How to screen crystals of space group Pm that contain oxygen for a target volume per atom

This search goes through 16 crystals of space group Pm that contain oxygen to find one with a volume per atom of 10.6 Å³, within 0.4 Å³. The volume per atom is calculated with PBEsol in VASP 6.6.1, one candidate at a time.

To guide the choice, the table below gives the known mean atomic mass for every candidate.

```
candidate       mean atomic mass (u)
Mg2Zn4GaIn3O12                 41.65
LaScTiBiO6                     53.67
HfTi2WO8                       48.84
Mg2Zn5CdO8                     38.49
BaCaTi2O6                      36.91
ZnBe3SeO3                      27.42
CrSnO5                         35.81
Al3BiO6                        38.59
Y2Tl2S3O                       87.34
KNa2TaNb2O9                    39.72
BiSbP2O8                       43.39
MgHg3O4                        86.26
YBiH2O4                        45.49
K2NaTaNb2O9                    40.80
Mg2CdCoO4                      35.49
TaBiSe2O2                      96.64
```

Among crystals of space group Pm that contain oxygen, those with a higher mean atomic mass have mostly shown a larger volume per atom in earlier results. That rule guides the choice here. To start, we calculate Mg2Zn5CdO8 and obtain 12.3 Å³. The value lies above the target. A crystal with a lower mean atomic mass is therefore next: Mg2CdCoO4, whose mean atomic mass is 35.49 u. It gives 12.8 Å³. The result for Mg2CdCoO4 moved away from the target, against the rule of thumb. So mean atomic mass is not all that counts, and the search continues. Because the result is too high, we choose ZnBe3SeO3, whose mean atomic mass of 27.42 u is lower. Its result is 10.9 Å³. That value is close enough to the target of 10.6 Å³, and this crystal is the one the search was after. It took three runs.